Progress report: pressure and the lattice parameter c of AlAgS2 (I-42d)

For AlAgS2 (I-42d), I want to know at which pressure the lattice parameter c equals 10.2287 Å to within 0.0090 Å. I run VASP with OFR2 at a series of settings to find out. Runs are possible only at 0, 1, 2 and 3 GPa, so the answer has to come from these settings.

My first calculation was at 0 GPa. The result is 10.3440 Å. The value so far was too high. Since pressure usually shortens the lattice parameters, I moved to 2 GPa, on the side this points to, and obtained 10.2238 Å. That is close enough to the target of 10.2287 Å, and the search ends here.